Which of 12 crystals that contain manganese has a net spin moment per atom of 1.767 μB, within 0.050 μB? The net spin moment per atom is calculated for one candidate at a time with PBE in VASP 6.6.1.

The density of states near the Fermi level of every candidate is known from earlier calculations and listed below.

```
candidate           DOS within 0.2 eV of the Fermi level (states/eV per atom)
Mn6Co2CN (P4/mmm)                                                       0.931
MnGa (P2_13)                                                            0.872
Ba2MnHgS4 (P4/mmm)                                                      0.238
MnAl4Ag (I4/mmm)                                                        0.397
MnFeNiPt (Pmmm)                                                         1.072
Mn2FeSi (Heusler)                                                       0.834
MnNi2Ge (Heusler)                                                       0.674
MnFeNi3Pd3 (P4mm)                                                       0.701
Mn4SiGe3 (R3)                                                           0.586
Mn2FeCuSb2 (R3m)                                                        0.432
MnAlPt2 (Heusler)                                                       0.498
Mn3Al3Co2 (P-6m2)                                                       0.716
```

Earlier calculations on crystals that contain manganese show densities of states near the Fermi level and net spin moments per atom rising mostly together: a higher density of states near the Fermi level tends to come with a larger net spin moment per atom. The search relies on this. For MnFeNi3Pd3, the first candidate, the calculated net spin moment per atom is 1.184 μB. This is too low, so the next candidate has a higher density of states near the Fermi level: MnFeNiPt, at 1.072 states/eV per atom. It gives 1.787 μB. This crystal is the match, and the search concludes.